**A crystal with a chosen energy above the bulk among sheets that contain molybdenum**

This entry follows a search among 15 sheets that contain molybdenum for an energy above the bulk of 0.50 J/m², to within 0.01 J/m². Each candidate was calculated in turn with PET-OMat-S+D3(BJ) in UPET 0.3.1.

Below, each candidate is listed with its mean nearest-neighbour distance as found in earlier calculations.

```json
[
  {"candidate": "MoSe2", "form": "3 layers", "mean nearest-neighbour distance (Å)": 2.53},
  {"candidate": "Ta2Mo2O11", "form": "single layer", "mean nearest-neighbour distance (Å)": 1.81},
  {"candidate": "Mo2TeSeS2", "form": "2 layers", "mean nearest-neighbour distance (Å)": 2.48},
  {"candidate": "MoS2", "form": "2 layers", "mean nearest-neighbour distance (Å)": 2.40},
  {"candidate": "WMoTe2S2", "form": "2 layers", "mean nearest-neighbour distance (Å)": 2.50},
  {"candidate": "Mo2TeS3", "form": "2 layers", "mean nearest-neighbour distance (Å)": 2.45},
  {"candidate": "W2MoSeS5", "form": "2 layers", "mean nearest-neighbour distance (Å)": 2.42},
  {"candidate": "WMoSe2S2", "form": "3 layers", "mean nearest-neighbour distance (Å)": 2.44},
  {"candidate": "Mo2TeSe3", "form": "single layer", "mean nearest-neighbour distance (Å)": 2.56},
  {"candidate": "WMoSe3S", "form": "single layer", "mean nearest-neighbour distance (Å)": 2.47},
  {"candidate": "WMo2Se3S3", "form": "2 layers", "mean nearest-neighbour distance (Å)": 2.44},
  {"candidate": "WMoSe4", "form": "2 layers", "mean nearest-neighbour distance (Å)": 2.53},
  {"candidate": "Mo3TeSe4S", "form": "single layer", "mean nearest-neighbour distance (Å)": 2.51},
  {"candidate": "Mo3TeSeS4", "form": "single layer", "mean nearest-neighbour distance (Å)": 2.45},
  {"candidate": "CrMoSO5", "form": "single layer", "mean nearest-neighbour distance (Å)": 1.72}
]
```

Within sheets that contain molybdenum, the mean nearest-neighbour distance and the energy above the bulk have mostly risen together in earlier results: a larger mean nearest-neighbour distance, a higher energy above the bulk. That helps decide where to look.

The first candidate is Mo3TeSe4S, whose energy above the bulk comes out at 0.55 J/m².

Too high, so we looked for a smaller mean nearest-neighbour distance. The choice is MoS2, whose mean nearest-neighbour distance is 2.40 Å, and the result is 0.50 J/m².

This crystal meets the target of 0.50 J/m² and is the one we wanted. The search took two runs.